We look for the biaxial strain in the plane normal to [001] that gives GaCuSe2 (chalcopyrite) a pressure of 0.3 GPa, within 0.1 GPa. Each run is a PBE calculation in the unnamed code. Runs were possible at a fixed set of settings only. These were -0.62, +0.67, +1.06 and +2.01 %.

A first calculation at +0.67 % gives -0.3 GPa. The current value is too low. Here the physics helps, since stretching a crystal lowers the pressure in it. The next setting is therefore -0.62 %. It gives 0.3 GPa. This is close enough to the target of 0.3 GPa. The search stops after two runs.